We want a crystal with a shear modulus of 17 GPa, give or take 4 GPa, from a set of 8 crystals of three elements. Each candidate gets its own PET-OMat-S calculation in UPET.

For reference, the table below gives the volume per atom of the candidates, taken from earlier calculations.

| candidate | volume per atom (Å³) |
|---|---|
| TiTaSi (P-62m) | 15.81 |
| CuAgRh (P3m1) | 14.58 |
| CdCu3O4 (Pm) | 12.51 |
| MgNi4S6 (R-3) | 14.81 |
| CrAgTe2 (P-3m1) | 24.06 |
| MnFe3B2 (Fmm2) | 9.02 |
| K2Pb3Bi (R-3m) | 36.91 |
| MnRhS4 (P2_1/c) | 14.32 |

Earlier results for crystals of three elements show that those with a larger volume per atom mostly have a lower shear modulus. We use this to choose the next candidate.

For MnFe3B2, the first candidate, the calculation gives 126 GPa. That is too high, so next is a crystal with a larger volume per atom. This is CrAgTe2, at 24.06 Å³, and it gives 15 GPa. That matches 17 GPa within the tolerance, so this is our crystal.